**Exercise: the transverse strain of Ti4Nb4Si5Ge3 (Pm) as a function of the strain along [100] under uniaxial stress**

The task in this exercise is to find the strain along [100] under uniaxial stress that brings the transverse strain of Ti4Nb4Si5Ge3 (Pm) to 0.56 %, to within 0.06 %, using PET-OMat-S as implemented in UPET 0.3.1. Calculations are available only at the following settings: -1.5, -0.75, +0.75 and +1.5 %.

A first calculation at +1.5 % returns -0.62 %. So far the result is too low. We know that a crystal that is stretched in one direction usually shrinks across it. Following that, the next run uses +0.75 % and yields -0.34 %. From a linear estimate based on the last two results, the target lies near -1.66 %. At -1.5 %, the closest setting, the result is 0.55 %. With this result inside the tolerance, the search ends after three runs.